Using GPAW 26.7.0 with PBEsol, we search for the pressure at which ZrAl2PbO6 (P4/mmm) has a band gap of 1.74 eV, to within 0.01 eV. Runs can be done at 0, 4, 8, 12 and 16 GPa, but not at any setting in between or beyond.

We start at 0 GPa and get 1.84 eV. The value from the first run, taken at one end of the settings, is too high. Settings on one side are all that is left to try. Next comes 8 GPa, giving 1.77 eV. From a straight line through the two latest results, the target should be reached at about 11.4 GPa. Running at 12 GPa, the nearest option, gives 1.74 eV. This lies within the tolerance, and we stop here after three runs.